Which of 10 crystals of space group P-4m2 reaches a band gap of 0.760 eV, within 0.100 eV? Each candidate is calculated in turn with HSE06@PBE in GPAW 26.7.0. Before these calculations, the structures were relaxed with PBE. Already known for each candidate is the mean atomic mass, listed as follows.

```
candidate    mean atomic mass (u)
Si3Sn                        50.7
Al2Ga4As3P3                  54.2
CaZn5O6                      38.6
Be2SeS                       32.3
GaAl3As4                     56.3
LuAlHgC2                     85.3
Zr2HfMoO8                    48.7
SrCa3Hg2Sn2                 105.8
CaZnO2                       34.4
ZrGeO4                       38.0
```

Among crystals of space group P-4m2, a higher mean atomic mass has mostly come with a smaller band gap in earlier results, which guides the selection.

The search starts with ZrGeO4, which gives 2.311 eV. Since the result is too high, LuAlHgC2 is taken next, with its higher mean atomic mass of 85.3 u. It gives 0.739 eV. This is the crystal in question, and no further candidates need be examined.